### Choice of a crystal with a prescribed minimum direct gap from crystals that contain zinc

To find which of 9 crystals that contain zinc has a minimum direct gap of 3.2 eV within 0.1 eV, I calculated the candidates one by one using CP2K 2026.2 at the LDA level. I took the structures from an earlier relaxation with PBE. Below, each candidate is listed with its mean atomic mass, which is already known.

| candidate | structure | mean atomic mass (u) |
|---|---|---|
| MgZn2GeO4 | Cm | 36.46 |
| Mg2ZnO3 | Immm | 27.00 |
| ZnCd2SeS2 | P3m1 | 72.22 |
| Ca2Zn2CdO5 | R3m | 40.33 |
| Zn3Cd2TeSe4 | Imm2 | 86.44 |
| K4ZnP2 | R-3m | 40.53 |
| Zn2P2O7 | C2/m | 27.70 |
| MgZn2O3 | Cm | 33.84 |
| MgZnSe2 | R3m | 61.91 |

Among crystals that contain zinc, a higher mean atomic mass has mostly gone with a smaller minimum direct gap in earlier results. This guided the choice of candidates.

A first calculation for ZnCd2SeS2 gave 0.4 eV. As the result was below the target, the next candidate needed a lower mean atomic mass. Mg2ZnO3, with 27.00 u, gave 3.2 eV. That places the crystal within the tolerance, and the search among the candidates ended there.